The aim here is to find the share of Ag replaced by In at which the lattice parameter a of LiAg3 (Cu3Au type) reaches 4.31 Å within 0.02 Å, using r2SCAN calculations in the unnamed plane-wave code. Runs are available at 0, 66.7, 83.3 and 100 % and at no other settings, which means the setting in question can only be one of these.

The search begins at 0 %, where the result is 4.04 Å. With the first run placed at an extreme setting and its result too low, the remaining choices all lay on one side of it. The search therefore continued with 66.7 %, and the result there was 4.31 Å. Since the value is within the tolerance, the search ends at this run, having used two runs in total.